# Mean nearest-neighbour distance of Sc4InN5 (I4/m) as a function of biaxial strain in the (100) plane

At which biaxial strain in the (100) plane does the mean nearest-neighbour distance of Sc4InN5 (I4/m) come to 2.185 Å, within 0.001 Å? Runs with PET-OMat-S+D3(BJ) in UPET were made to find out. No runs were possible between or beyond the listed settings, which were -2.4, -1.6, -0.8 and 0 %.

The search began at 0 %, which gave 2.199 Å.

The next setting, -1.6 %, was chosen on the side indicated by the fact that stretching a crystal usually moves its atoms apart, as the value so far was too high. It gave 2.185 Å.

The value lay within the tolerance, which ended the search.